Selection among crystals of space group Pmn2_1 by minimum optical phonon frequency

The search covers 11 crystals of space group Pmn2_1. Its aim is a minimum optical phonon frequency of 73.7 cm⁻¹, within 3.0 cm⁻¹. Each step is one calculation with SevenNet-l3i5 in SevenNet.

The volume per atom of every candidate is known from earlier calculations. It is listed below.

| candidate | volume per atom (Å³) |
|---|---|
| NiRuSiGe | 13.750 |
| NiPdSiGe | 14.380 |
| NbVO5 | 13.811 |
| InCuAgSn | 21.015 |
| Mn2GaB | 10.966 |
| NiPdGe2 | 15.118 |
| Ti2Ni2SiGe | 13.633 |
| TiSiO4 | 9.348 |
| ZnAg2SiS4 | 21.400 |
| NiCuAgSn | 15.623 |
| NbCo2NiSi2 | 12.344 |

The choice of candidate follows a rule for crystals of space group Pmn2_1. In earlier results, a larger volume per atom mostly came with a lower minimum optical phonon frequency. First, NbVO5 is calculated. It gives 19.6 cm⁻¹. The target is higher. Hence Mn2GaB is tried, whose volume per atom is smaller at 10.966 Å³. Its value is 74.8 cm⁻¹. The crystal matches the target within the tolerance. No further candidates are needed.